We are given 12 aluminium vacancies and need one with a defect formation energy of 2.087 eV, to within 0.090 eV. Candidates are calculated one by one using MACE-MPA-0+D3(BJ) in MACE. Earlier calculations give the following values of outward shift of the neighbours for the candidates.

| candidate | crystal structure | defect | mean outward shift of neighbours (Å) |
|---|---|---|---|
| Al2Os | I4/mmm | Al vacancy, −1.6% biaxial strain in the (001) plane, cell of 26 atoms | -0.03 |
| Al3Ga2InN6 | Pm | Al vacancy (site 2 of 3), cell of 23 atoms | 0.17 |
| Al2InP3 | Imm2 | Al vacancy, cell of 29 atoms | -0.15 |
| Al5SbAs3P | Cm | Al vacancy (next to 1 As, 1 P and 2 Sb), cell of 29 atoms | -0.30 |
| Al2GaAs2P | Cm | Al vacancy (next to 2 As and 2 P), cell of 35 atoms | -0.27 |
| AlInSbP | R3m | Al vacancy, cell of 27 atoms | -0.33 |
| AlAs | zinc blende | Al vacancy, cell of 31 atoms | -0.28 |
| AlB2PN2 | Cm | Al vacancy, cell of 35 atoms | 0.03 |
| Al2In2Sb3As | Pm | Al vacancy (site 1 of 4), cell of 31 atoms | -0.33 |
| Al4Ga2As5P | Cm | Al vacancy (site 4 of 4), cell of 35 atoms | -0.26 |
| Al3Sb2As | Imm2 | Al vacancy (next to 2 As and 2 Sb), cell of 29 atoms | -0.25 |
| Al2SeS | R3m | Al vacancy (next to 1 Al and 3 Se), cell of 27 atoms | -0.68 |

For aluminium vacancies, a larger outward shift of the neighbours mostly goes with a higher defect formation energy, as earlier results show. We use this to choose.

To start, we take the Al vacancy in Al4Ga2As5P, which gives 3.585 eV. To bring the result down, the search picks a crystal with a smaller outward shift of the neighbours: the Al vacancy in AlInSbP (-0.33 Å). It gives 1.707 eV. As the value falls short of the target, the next candidate should have a larger outward shift of the neighbours. This is the Al vacancy in Al5SbAs3P, at -0.30 Å, which gives 2.102 eV. With this crystal the search ends after three runs.